## Finding the pressure that gives Ni2SnBi (P-6m2) a chosen volume per atom

At which pressure does the volume per atom of Ni2SnBi (P-6m2) reach 16.695 Å³, within 0.090 Å³? Calculations with PBEsol in the unnamed code answer this. Calculations are available only at the following settings: 0, 4, 8 and 16 GPa.

We start at 0 GPa and obtain 17.744 Å³.

The value so far is too high. Since pressure lowers the volume per atom, the next setting should lie on the side this indicates, so we try 8 GPa. It gives 16.723 Å³. That is close enough to 16.695 Å³, and the search stops after two runs.